## Tuning the density of AlGaB2N4 (Cm) by strain along [001] under uniaxial stress

At which strain along [001] under uniaxial stress does AlGaB2N4 (Cm) have a density of 4.45 g/cm³? Tolerance 0.01 g/cm³. Runs use PBEsol in VASP. Settings are limited to -3, -1.5, 0, +1.5 and +3 %. Other values cannot be run.

Initial setting 0 %. Got 4.38 g/cm³.

−3 % is next, because stretching a crystal usually lowers its density and the value so far is too low. It gives 4.45 g/cm³. This is within the tolerance of the target. The search ends.